Among 14 crystals that contain potassium, the aim is to find one with a Debye temperature of 426.0 K, within 10.0 K. The Debye temperature is calculated with PBE in VASP, one candidate at a time.

Earlier calculations give the mean nearest-neighbour distance of each candidate. The values are listed below.

```
candidate                 mean nearest-neighbour distance (Å)
RbKSr2Cl6 (Cmmm)                                       2.9823
K2Se (antifluorite)                                    3.3567
KNa3Te2 (P-4m2)                                        3.2584
K2AlAgCl6 (Fm-3m)                                      2.6338
CsKSe3 (Cmc2_1)                                        2.8455
KCoF3 (cubic perovskite)                               2.2231
KLaHf2O6 (P4/mmm)                                      2.2201
CsK3Se6 (Cm)                                           2.8191
KHf2BiO6 (P4/mmm)                                      2.2203
K2AgBi (Cmcm)                                          3.2375
Cs3KAg2Sb2 (Pm)                                        3.2901
KTlI2 (P4/mmm)                                         3.7337
K5Ca2P3 (I4/mmm)                                       3.2377
K4AgAuSb2 (C2/m)                                       3.1457
```

Among crystals that contain potassium, a larger mean nearest-neighbour distance mostly goes with a smaller value of the Debye temperature, according to earlier results. The search uses this relation.

1. The first candidate is CsKSe3. Its Debye temperature comes out as 128.9 K.
2. The result is below the target. Moving to a smaller mean nearest-neighbour distance leads to KLaHf2O6, whose mean nearest-neighbour distance is 2.2201 Å. The calculation gives 484.4 K.
3. A straight line through the last two results puts the target at a mean nearest-neighbour distance of about 2.3228 Å. Of the remaining candidates, KCoF3 comes nearest, with 2.2231 Å. It gives 370.8 K.
4. This result is too low. A crystal with a smaller mean nearest-neighbour distance is taken next. This is KHf2BiO6, with a mean nearest-neighbour distance of 2.2203 Å, and it gives 439.9 K.

The search ends without a match. The results so far and the rule that guided the search put the mean nearest-neighbour distance of the wanted crystal between 2.2203 Å and 2.2231 Å. None of the untried candidates falls in that range. The closest result was that of KHf2BiO6, at 439.9 K.